Finding a crystal with a chosen density of states near the Fermi level among crystals that contain cobalt

Using TPSS in VASP 6.6.1, we calculate the density of states near the Fermi level of 12 crystals that contain cobalt, one at a time, until we find one at 0.45 states/eV per atom within 0.03 states/eV per atom. All calculations start from crystal structures relaxed with PBE. For every candidate, the mean atomic mass is known in advance and listed below.

```
candidate   structure  mean atomic mass (u)
Al5Co4Ni         P4/m                  42.9
CoNiPd2            Cm                  82.6
CoPd2Pt            Cm                 116.7
Co3Ir            Cmmm                  92.3
CoNi2Si6        P-3m1                  38.3
NbCo6Mo        P4/mmm                  67.8
CoAuSi2        Pmn2_1                  78.0
AlCdCoRu         P4mm                  74.8
Fe2Co2NiPt     P4/mmm                  80.6
CrCo2Si       Heusler                  49.5
FeCo2Pt2       I4/mmm                 112.8
Co2NiSi3        P-3m1                  43.5
```

We can use what earlier results tell us about crystals that contain cobalt. In these, the ones with a higher mean atomic mass mostly also have a higher density of states near the Fermi level, and this steers the search.

The first candidate is CoNi2Si6, and its density of states near the Fermi level comes out at 0.19 states/eV per atom. The value lies below the target, so we turn to CrCo2Si, whose mean atomic mass of 49.5 u is higher. It comes out at 0.51 states/eV per atom. A straight line through the last two results puts the target at a mean atomic mass of about 47.4 u. Of the candidates left, Co2NiSi3 comes nearest (43.5 u), and it gives 0.47 states/eV per atom. This is the crystal we were looking for.